The question to be answered is at which biaxial strain in the (11-20) plane the strain normal to the plane of Zr2NbO6 (P-3m1) reaches -0.572 %, within 0.080 %. It is answered by calculations with PET-OMat-S in UPET. The settings at which a calculation may be performed are restricted to -1, -0.5, +0.5 and +1 %.

The search is begun at -1 %, where 0.818 % is found.
It is known that a crystal that is stretched in a plane usually gets thinner across it. With the current value too high, the setting is therefore moved to -0.5 %, and 0.382 % is obtained.
The linear estimate from the last two runs is about +0.59 %. Since +0.5 % is the nearest available setting, it is chosen, and it gives -0.426 %.
The target has been approached but not reached. Continuing in the same direction, +1 % is chosen, and -0.821 % is obtained.
The target -0.572 % lies between the results for the neighbouring settings +0.5 % and +1 %, but neither result falls within the tolerance. The closest is obtained with +0.5 %, namely -0.426 %. A straight line between the two results reaches the target at about +0.68 %.

A summary of all runs is given in the following table, arranged in the order in which they were made.

| strain (%) | normal strain (%) |
|---|---|
| -1 | 0.818 |
| -0.5 | 0.382 |
| 0.5 | -0.426 |
| 1 | -0.821 |